The question addressed was which of 9 crystals that contain titanium attains a volume per atom of 15.719 Å³, within 0.200 Å³. The volume per atom was calculated successively for single candidates, using BLYP with SIESTA.

The following table lists the candidates together with their known mean atomic mass.

```
candidate         structure  mean atomic mass (u)
HfTiPb2O6            P4/mmm                 73.68
CaTiO3     cubic perovskite                 27.19
TiN               rock salt                 30.94
TiHClO                 Pmm2                 25.08
Ti2TaVO8               Immm                 37.97
ZrHfTi2O8                P2                 41.12
Ti3Au            Cu3Au type                 85.14
MgTiN2                 P3m1                 25.05
Hf3TiO8                Amm2                 59.28
```

Earlier results for crystals that contain titanium show that those with a higher mean atomic mass mostly have a larger volume per atom. This is used to guide the choice of candidates. For ZrHfTi2O8, calculated first, the result was 13.451 Å³. The value falls short of the target. Accordingly, HfTiPb2O6, whose mean atomic mass is higher at 73.68 u, was calculated next and yielded 13.972 Å³. Since the last result was too low, a candidate with a higher mean atomic mass was taken. For Ti3Au (85.14 u), 17.517 Å³ was obtained. The search was stopped after three runs. As follows from the results collected and the rule applied, the wanted crystal should have a mean atomic mass between 73.68 u and 85.14 u. No candidate in this interval remains to be tried. Of the values obtained, 13.972 Å³ for HfTiPb2O6 came closest to 15.719 Å³.